Adjusting the strain along [1-100] under uniaxial stress to set the mean nearest-neighbour distance of Zn5Se2S3 (R3m)

The search concerned Zn5Se2S3 (R3m): at which strain along [1-100] under uniaxial stress would its mean nearest-neighbour distance be 2.3715 Å, within 0.0004 Å? It was carried out with Stillinger-Weber in LAMMPS. No settings other than -2.4, -1.2, 0, +1.2 and +2.4 % could be used for the runs.

Starting at -2.4 %, the calculation gave 2.3635 Å.

The current result was too low. As stretching a crystal usually moves its atoms apart, the setting was moved to -1.2 %, where the value came out at 2.3674 Å.

By a linear estimate through the last two points, the target lay at about +0.1 %. At 0 %, the nearest setting that could be used, the result was 2.3714 Å.

With this value inside the tolerance, the search was complete after three runs.